# Screening crystals that contain antimony for a chosen value of the band gap

Among 9 crystals that contain antimony, we look for one with a band gap of 1.27 eV, within 0.09 eV. Each candidate is calculated in turn, using PBE0 in PySCF 2.15.1. The crystal structures had been relaxed beforehand with a different method, PBEsol.

We already have the mean atomic mass for all candidates. These values are listed here.

| candidate | mean atomic mass (u) |
|---|---|
| Al4Sb3As (P-43m) | 68.52 |
| In4SbP3 (P-43m) | 84.25 |
| AlIn2Sb2As (P3m1) | 95.84 |
| K2BiSbS4 (C2/m) | 67.15 |
| VFeSb (half-Heusler) | 76.18 |
| SbAs3 (Pm) | 86.63 |
| In2SbAs (P-4m2) | 106.58 |
| GaAlSb2 (P-4m2) | 85.06 |
| B2SbAs (P-4m2) | 54.58 |

For crystals that contain antimony, previous results suggest that the band gap is mostly smaller where the mean atomic mass is higher. The choice is guided by this.

We calculate B2SbAs first and obtain 2.12 eV. The value exceeds the target, so we turn to a crystal with a higher mean atomic mass. For K2BiSbS4, at 67.15 u, the result is 2.36 eV. This is a step in the wrong direction: K2BiSbS4 departs from the target despite the rule of thumb. So the mean atomic mass does not decide everything, and we carry on. To bring the value down, we pick In4SbP3, whose mean atomic mass of 84.25 u is higher. This yields 1.22 eV. That matches 1.27 eV within the tolerance, so this crystal is the one sought, found after three runs.